This section determines the pressure for which the density of Ba2TaBiO6 (R-3) is 8.616 g/cm³ within 0.030 g/cm³. All runs use r2SCAN in VASP 6.6.1. Runs are available at 0, 3, 6, 9 and 12 GPa and at no intermediate or further settings.

The run at 9 GPa is the first and gives 8.469 g/cm³. It is known that pressure raises the density. With the current value too low, this points to 12 GPa as the next setting. The run gave 8.612 g/cm³. This meets the target within the tolerance. The search stops here, with two runs made in total.